The target was a lattice parameter c of 3.92 Å, within 0.10 Å, among 11 crystals of the WC type. Each candidate was calculated separately with PBEsol in SIESTA. The candidates and their known values of mean atomic mass were as follows.

```
candidate  mean atomic mass (u)
NiCu                      61.12
ZrHf                     134.86
FePt                     125.46
AlN                       20.49
HgPb                     203.89
CuPt                     129.31
MoP                       63.46
YTe                      108.25
AuPt                     196.03
GaN                       41.87
ZrTe                     109.41
```

The choice of candidates followed earlier results for crystals of the WC type, in which a higher mean atomic mass mostly came with a larger lattice parameter c.

The first candidate, MoP, gave a lattice parameter c of 3.18 Å.

This was too low, so a crystal with a higher mean atomic mass came next: ZrTe, with 109.41 u. It gave 3.88 Å.

This crystal met the tolerance, and the search stopped after two runs.